Using vdW-DF in SIESTA 5.4.2, we calculate the ionisation energy of 11 single layers one at a time until one comes to 5.5 eV, within 0.1 eV. The geometries used here come from an earlier relaxation with PBE+D3(BJ).

Earlier calculations give the following values of band gap for the candidates.

| candidate | band gap (eV) |
|---|---|
| Bi2Se3 | 1.1 |
| MoSe2 | 1.6 |
| LaBiS2O | 1.0 |
| WMoSe2S2 | 1.7 |
| BiI3 | 2.6 |
| W2Se3S | 1.7 |
| GaSe | 2.2 |
| MoSeS | 1.6 |
| Pd3P2S8 | 1.8 |
| BiSbTe3 | 1.0 |
| ZrHfS4 | 1.2 |

In earlier results for single layers, candidates with a larger band gap have mostly had a higher ionisation energy, which points the search in a useful direction.

1. The first candidate is BiI3, with an ionisation energy of 6.5 eV.
2. The value exceeds the target, so we turn to a crystal with a smaller band gap. For MoSe2, at 1.6 eV, the result is 5.6 eV.

That matches 5.5 eV within the tolerance, so this crystal is the one sought, found after two runs.